The target is an effective electron mass of 0.17 mₑ, within 0.02 mₑ, among 9 crystals that contain tin. Each candidate is calculated in turn with LDA, using CP2K. Structural relaxation preceded these calculations and was done with rVV10. Known values of the band gap from earlier calculations are collected for all candidates here.

```
candidate            band gap (eV)
SnPb5O6 (Pm)                  0.75
Sn2SeS (Amm2)                 0.33
MgSn3O4 (P4mm)                1.26
GeSnBi4Te8 (P-1)              0.39
ZnSn3O4 (P4mm)                1.25
GeSn2Pb5Te2Se6 (Cm)           0.62
Ge5Sn2PbTe2Se6 (Cm)           0.62
GeSn3O4 (P4mm)                0.67
CdSn3O4 (P4mm)                0.65
```

Within crystals that contain tin, earlier results link a larger band gap to a larger effective electron mass in most cases, which guides the choice of candidates.

Starting with ZnSn3O4 gives 0.56 mₑ.

Since the result exceeds the target, SnPb5O6 follows, its band gap being smaller at 0.75 eV. The result is 0.29 mₑ.

Too high a value calls for a smaller band gap. The candidate GeSn2Pb5Te2Se6, with 0.62 eV, is calculated next and gives 0.17 mₑ.

That value meets the target of 0.17 mₑ, so this crystal is the one looked for.